At what thickness of a film with (11-20) faces does the mean nearest-neighbour distance of HfMoCN (P3m1) come to 2.06 Å, within 0.01 Å? Calculations with MACE-MPA-0 in MACE 0.3.16 provide the answer. I could run the calculations only at the following settings: 4.4, 5.9, 7.4 and 8.8 Å.

My first calculation was made at 4.4 Å and gave 2.04 Å. Since the first result, taken at the outermost setting, was too low, only one direction was left to explore. The next run used 7.4 Å and returned 2.09 Å.

The results at 4.4 Å and 7.4 Å enclose the target. A run at 5.9 Å, between them, gave 2.06 Å. This falls within the tolerance, and the search was complete.